The target is an elastic constant C44 of 76.13 GPa, within 2.00 GPa. The candidates are 14 crystals that contain oxygen. One candidate at a time is calculated with MACE-MPA-0 in MACE 0.3.16.

Each candidate has a formation energy from earlier calculations. These values are collected in the table.

| candidate | structure | formation energy (eV/atom) |
|---|---|---|
| LiTa2AgO6 | R3 | -2.499 |
| ZnIn2GeO6 | P-6m2 | -1.581 |
| LaSc2BiO6 | P-3m1 | -3.055 |
| LiGdSO | P4/nmm | -2.472 |
| Ca2NbAlO6 | P4/mmm | -3.025 |
| LaTi2AuO6 | P4/mmm | -2.730 |
| Nb2Cd2O7 | Fd-3m | -2.194 |
| ScInAg2O4 | P-3m1 | -1.799 |
| LuScAl2O6 | P-3m1 | -3.444 |
| ZnSnBi2O6 | R3 | -1.516 |
| TiTaO4 | I-4m2 | -3.042 |
| RbKNb2O6 | R3m | -2.561 |
| BaSrCa2Sb2O | I4mm | -1.693 |
| KLaRu2O6 | P4/mmm | -1.842 |

For crystals that contain oxygen, the formation energy and the elastic constant C44 tend to move in opposite directions. A higher formation energy usually means a lower elastic constant C44. The search uses this pattern. The first candidate is KLaRu2O6. Its elastic constant C44 comes out as 61.52 GPa. The value is too low. The search moves to a lower formation energy. For Nb2Cd2O7, with -2.194 eV/atom, the result is 75.27 GPa. This is the crystal sought. The search stops after two runs.